## How to pick, from crystals that contain tellurium, a crystal with a given reflectance at 589 nm

This search asks which of 15 crystals that contain tellurium reaches a reflectance at 589 nm of 49.44 %, with a tolerance of 2.00 %. The calculations use PBEsol in GPAW 26.7.0 and treat the candidates one by one.

The band gap of each candidate is already known from earlier calculations, and the table below lists it.

```
candidate      structure  band gap (eV)
AlInTe2             Pnma            0.0
Sb2Te3            I4_1md            0.0
CuTeCN            P6_3mc            1.4
AlGa3Te2Se2S2         P1            1.7
Pb3Te2Se          I4/mmm            0.3
SnTe           rock salt            0.0
Al3GaTe2Se2S2         P1            1.7
Al2TeS2           I4_1md            2.6
CdCu2SiTe4          Ama2            0.2
Ag4TeSe5            I4/m            0.0
CdCu2SiTe4         I-42m            0.4
Cu2HgSnTe4           I-4            0.0
Ge3Te2Se          I4/mmm            0.0
AlAgTe2             Amm2            0.0
AlInTe2           I4/mcm            0.0
```

To choose among the candidates, we rely on earlier results for crystals that contain tellurium. In those, a larger band gap has mostly been accompanied by a lower reflectance at 589 nm.

Our first choice is CuTeCN. Its reflectance at 589 nm turns out to be 21.20 %. The result is too low. Following our rule, we turn to AlInTe2 (Pnma), which has a smaller band gap of 0.0 eV, and obtain 50.52 %. That is close enough to 49.44 %, which makes this crystal the one we wanted. We needed two runs to find it.